Using PBEsol in SIESTA 5.4.2, I searched for the pressure at which OsTcO6 (P4/mmm) has a density of 6.212 g/cm³, within 0.020 g/cm³. Keep in mind that calculations could only be done for 0, 4, 8 and 16 GPa.

At 0 GPa, the first calculation comes out at 6.108 g/cm³.

Here the physics helps: pressure raises the density. With the current value too low, the search moves to 4 GPa, giving 6.205 g/cm³.

With that, the target is met within tolerance and no further runs are needed.